Finding the pressure that gives ScInN2 (P3m1) a chosen lattice parameter c

At what pressure does the lattice parameter c of ScInN2 (P3m1) reach 4.53 Å, to within 0.01 Å? We answer this with calculations using LDA in CP2K. We can carry out runs at 0, 3, 6, 9 and 12 GPa and at no other settings.

Our first calculation is made at 0 GPa. It gives 5.42 Å. So far the value is too high. Physics gives a clear hint here: pressure usually shortens the lattice parameters. Following that hint, we move to 6 GPa and obtain 5.27 Å. Right direction, not far enough. At 9 GPa, one step further, the result is 4.53 Å. The search is finished, since this value is close enough to 4.53 Å. It took three runs.